# Finding a crystal with the wanted band gap among crystals of four elements

I was looking for one among 10 crystals of four elements with a band gap of 1.87 eV, to within 0.10 eV. Each candidate was calculated in turn in VASP using LDA. Values of formation energy for all candidates were available from earlier calculations, as follows:

| candidate | formation energy (eV/atom) |
|---|---|
| ScVPb2O6 (Amm2) | -2.51 |
| CdGe2SnO7 (C2) | -1.86 |
| ScAlGa2O6 (Cm) | -2.95 |
| Pb4Te2SeS (C2/m) | -0.46 |
| GaB2AsN2 (P3m1) | -0.38 |
| BaSiCO (P3m1) | 0.00 |
| ZnCdW2O8 (P2) | -2.22 |
| GaInCu2O4 (P2/m) | -1.49 |
| HfTiCN (P3m1) | -1.39 |
| Zr5TaSi2C4 (P-3m1) | -0.87 |

I relied on a trend seen in earlier results for crystals of four elements: a higher formation energy mostly came with a smaller band gap.

1. The search began with GaInCu2O4, for which I got 0.75 eV.
2. Too low, so I moved to a lower formation energy and tried ZnCdW2O8, whose formation energy is -2.22 eV/atom. The result was 2.82 eV.
3. From a linear estimate based on the last two results, the target corresponded to a formation energy of roughly -1.88 eV/atom. The closest remaining candidate was CdGe2SnO7, at -1.86 eV/atom, which gave 1.84 eV.

Since that was close enough to 1.87 eV, this crystal was the one sought.